We search 15 crystals of space group C2 for a band gap of 3.5 eV, allowing a deviation of 0.2 eV. The calculations, one candidate at a time, use PBE in VASP 6.6.1. Before these calculations, all structures were relaxed with a different method, PBEsol.

To guide the choice, the table below lists the mean atomic mass of each candidate, which is already known.

| candidate | mean atomic mass (u) |
|---|---|
| TaGaAs | 108.5 |
| SiSn3O8 | 42.7 |
| Ti2FeSeS2 | 49.1 |
| Si3Ge3N8 | 29.6 |
| Ge3CO8 | 29.8 |
| ZrSi2O6 | 27.0 |
| Ti2Si3Ge | 42.1 |
| Si6GeSnO16 | 25.7 |
| LiNbP3HO10 | 22.1 |
| HfTiN2 | 63.6 |
| NbVAg6O8 | 57.4 |
| SiO2 | 20.0 |
| GeSeS | 61.2 |
| Cu3PSe2S2 | 55.5 |
| Fe3Ni3C2 | 46.0 |

We can guide the search with a trend seen in earlier results for crystals of space group C2: where the mean atomic mass is higher, the band gap is mostly smaller. The first candidate is SiSn3O8, and the calculation gives 1.4 eV. That falls short of the target, so we move to SiO2, which has a lower mean atomic mass of 20.0 u. The calculation gives 5.7 eV. From the last two results, a linear estimate gives a mean atomic mass of roughly 31.6 u. Among the candidates left, Ge3CO8 is nearest with 29.8 u. The result is 3.5 eV. With this result the search is over, because this crystal is the one being sought.